Tuning the density of SiC (R3m) by varying the strain along [0001] under uniaxial stress

Search over strain along [0001] under uniaxial stress for SiC (R3m), target density 3.18 g/cm³ within 0.01 g/cm³, using MEAM in LAMMPS 22 Jul 2025. Settings other than 0, +1.5, +3 and +4.5 % cannot be run.

Start at +3 %, giving 3.15 g/cm³. Value too low. Because stretching a crystal usually lowers its density, the search moves to +1.5 %. Result: 3.18 g/cm³. The target of 3.18 g/cm³ is met within tolerance, so the search stops here.